# In search of the right pressure: the density of TlBiS2 (R-3m)

Using PBEsol in the unnamed plane-wave code, I looked for the pressure at which the density of TlBiS2 (R-3m) equals 10.0 g/cm³ to within 0.2 g/cm³. Only the following settings could be computed: -2, -1, 0, 0.9, 2.1, 9, 22.5 and 30 GPa.

I began with 2.1 GPa, which gives 7.9 g/cm³. So far the value was too low. It is well established that pressure raises the density, so the next setting to try was 22.5 GPa, and it gave 10.1 g/cm³. This falls within the tolerance, and I stopped there. Between the runs, an interpolation puts the exact value of 10.0 g/cm³ at roughly 21.573 GPa.